Looking for the strain along [010] under uniaxial stress that puts the volume per atom of HfTi2WO8 (Imm2) at 10.96 Å³ to within 0.01 Å³, using PBEsol calculations in Quantum ESPRESSO. The available settings are limited to -2.4, -1.6, -0.8 and 0 %, and the answer must be sought among these.

First run at -1.6 %: 11.02 Å³. With the value too high and knowing that stretching a crystal usually gives it more volume, we step over to -2.4 %. That run gives 10.96 Å³. Close enough to 10.96 Å³, so we're done.